Goal: find the share of Zn replaced by Mg at which the bulk modulus of Zn3CdO4 (Amm2) reaches 93.99 GPa, within 0.70 GPa. Calculated with MACE-MPA-0 in MACE 0.3.16. The available settings are 0, 33.3, 66.7 and 100 %. Nothing in between can be run.

First run at 0 %: 103.97 GPa. Too high at the first run, which sat at the edge of the settings. So we can only go one way. The next run uses 33.3 %. Result: 96.36 GPa. Right direction, not far enough. Next: 66.7 %. It gives 93.87 GPa. Close enough to 93.99 GPa. Search done after three runs. Between the runs, 93.99 GPa is reached at about 65.1 % by interpolation.